We want the share of Cl replaced by Br at which TiCl4 (P2/c) has a formation energy of −1.870 eV/atom, with a tolerance of 0.020 eV/atom. Each run is a PET-MAD-S 1.6+D3(BJ) calculation in UPET 0.3.1. The available settings are 0, 37.5, 50, 75 and 100 %. Values between them cannot be run.

We start at 100 %. The result is −1.558 eV/atom. The result of the first run, made at the edge of the range of settings, was above the target. This leaves settings on one side only. Of these, 75 % is run next, with the result −1.640 eV/atom. A straight line through the last two runs reaches the target at about 5 %. The nearest available setting is 0 %, and it gives −1.877 eV/atom. The result meets the target of −1.870 eV/atom within the tolerance. The search stops here.